The question: at which strain along [100] under uniaxial stress does the transverse strain of Ga7AsP6 (Imm2) reach 0.402 %, within 0.040 %? We answer it with PBE calculations in VASP. Only -2, -1, +1 and +2 % can be used as settings.

At +2 %, the first run gives -0.429 %. So far the value is too low. Physics helps here: a crystal that is stretched in one direction usually shrinks across it. The next run therefore uses +1 % and gives -0.219 %.

From the last two runs, a linear estimate gives about -2.0 %. The closest setting we can use is -2 %. This gives 0.425 %. The result lies within the tolerance, so the search is over.